# Adjusting strain along [0001] under uniaxial stress to reach a set volume per atom for EuAl2Si2 (P-3m1)

Calculations with PET-OMat-S in UPET serve to determine the strain along [0001] under uniaxial stress at which EuAl2Si2 (P-3m1) reaches a volume per atom of 21.656 Å³, within 0.009 Å³. The accessible settings are limited to 0, +0.5, +1 and +1.5 %, and no intermediate values can be run.

A first run at 0 % yields 21.479 Å³. At this stage the value is too low. Given that stretching a crystal usually gives it more volume, +0.5 % is the setting to try next, and it gives 21.529 Å³.

A straight line through the last two runs reaches the target at about +1.77 %. The nearest available setting is +1.5 %, which gives 21.652 Å³. The search is complete, since this value is within the tolerance.